At which pressure does the mean nearest-neighbour distance of Al4Sb2AsP (Pm) come to 2.456 Å, within 0.003 Å? Calculations with PBE, carried out in VASP, are used to answer this. Runs are possible at 0, 1.5, 3 and 4.5 GPa, and at no intermediate or other setting.

At 0 GPa, the first calculation yields 2.490 Å. The result so far is too high, and since pressure usually brings the atoms closer together, the setting 1.5 GPa is the appropriate next step. It gives 2.471 Å. Taking the last two runs and assuming a straight line, the target is expected near 2.7 GPa. The nearest possible setting is 3 GPa, and it gives 2.455 Å. The target is thus met within the tolerance, and the search concludes after three runs.